Tuning the uniaxial stress of BeO (wurtzite) by strain along [0001] under uniaxial stress

The aim was to find the strain along [0001] under uniaxial stress at which the uniaxial stress of BeO (wurtzite) reached -13.44 GPa, within 1.00 GPa. This was done with SevenNet-l3i5 calculations in SevenNet. Runs were possible at -3, -1.5, +1.5 and +3 % and at no intermediate or further settings.

The first run, at -1.5 %, gave -6.64 GPa. Because more stretching needs more tensile stress, and the value obtained so far was too high, the appropriate next setting was -3 %. It gave -13.31 GPa. This met the target within the tolerance, which concluded the search.